The task is to find which of 13 crystals with the cubic perovskite structure reaches a mean nearest-neighbour distance of 2.743 Å ±0.040 Å. Candidates are run one by one with LAK in VASP.

The mean atomic mass is already known for each candidate:

| candidate | mean atomic mass (u) |
|---|---|
| HfGeO3 | 59.8 |
| BaPbO3 | 78.5 |
| CaSnO3 | 41.4 |
| RbMgF3 | 33.4 |
| SrSnS3 | 60.5 |
| AlBiO3 | 56.8 |
| KCdCl3 | 51.6 |
| KPbCl3 | 70.5 |
| CsPbBr3 | 116.0 |
| CaHfO3 | 53.3 |
| CsCdCl3 | 70.3 |
| CsCdH3 | 49.7 |
| TiGeO3 | 33.7 |

For crystals with the cubic perovskite structure, previous calculations show mean atomic mass and mean nearest-neighbour distance mostly rising together: a higher mean atomic mass, a larger mean nearest-neighbour distance. The choice follows from that.

The first candidate is TiGeO3, with a mean nearest-neighbour distance of 2.112 Å. As the value fell short of the target, CsCdCl3, whose mean atomic mass is higher at 70.3 u, was calculated next and gave 2.868 Å. A straight line through the last two results puts the target at a mean atomic mass of about 64.2 u. Closest among those left is SrSnS3 (60.5 u), which gives 2.720 Å. This crystal fits, so the search stops.